Among 12 manganese-doped crystals that contain germanium, we seek one whose change in volume per atom is 0.92 %, within 0.09 %. Calculations with PBEsol in GPAW check the candidates one at a time. Earlier calculations supply one number per candidate: its distance to the site's neighbours. The table gives these numbers.

```json
[
  {"candidate": "WGe2", "crystal structure": "I4/mmm", "defect": "Mn-doped, cell of 27 atoms", "mean distance to neighbours (Å)": 2.676},
  {"candidate": "Si3Ge5", "crystal structure": "R3m", "defect": "Mn-doped, cell of 32 atoms", "mean distance to neighbours (Å)": 2.393},
  {"candidate": "SiGe3", "crystal structure": "C2/m", "defect": "Mn-doped, cell of 32 atoms", "mean distance to neighbours (Å)": 2.382},
  {"candidate": "SiGe7", "crystal structure": "Cm", "defect": "Mn-doped, cell of 32 atoms", "mean distance to neighbours (Å)": 2.399},
  {"candidate": "Ge3Sn", "crystal structure": "P-3m1", "defect": "Mn-doped, cell of 32 atoms", "mean distance to neighbours (Å)": 2.453},
  {"candidate": "MoSiGe", "crystal structure": "I4mm", "defect": "Mn-doped, cell of 27 atoms", "mean distance to neighbours (Å)": 2.621},
  {"candidate": "SiGe2", "crystal structure": "F222", "defect": "Mn-doped, −1% biaxial strain in the (110) plane, cell of 30 atoms", "mean distance to neighbours (Å)": 2.401},
  {"candidate": "SiGe", "crystal structure": "P3m1", "defect": "Mn-doped, cell of 48 atoms", "mean distance to neighbours (Å)": 2.399},
  {"candidate": "Si2GeSn", "crystal structure": "Pmm2", "defect": "Mn-doped, cell of 32 atoms", "mean distance to neighbours (Å)": 2.398},
  {"candidate": "GeSn", "crystal structure": "R-3m", "defect": "Mn-doped, cell of 28 atoms", "mean distance to neighbours (Å)": 2.522},
  {"candidate": "SiGe3Sn4", "crystal structure": "P3m1", "defect": "Mn-doped, +3% biaxial strain in the (0001) plane, cell of 32 atoms", "mean distance to neighbours (Å)": 2.635},
  {"candidate": "SiGe5", "crystal structure": "C222_1", "defect": "Mn-doped, cell of 24 atoms", "mean distance to neighbours (Å)": 2.394}
]
```

For manganese-doped crystals that contain germanium, earlier results point one way. When the distance to the site's neighbours is larger, the change in volume per atom is mostly smaller. That helps decide which candidate to try.

First up is Mn-doped SiGe3Sn4, with a change in volume per atom of -1.59 %. That falls short. Next is Mn-doped SiGe2, whose distance to the site's neighbours is smaller at 2.401 Å. The calculation yields 0.87 %. That matches the target of 0.92 %. The search ends here, after two runs.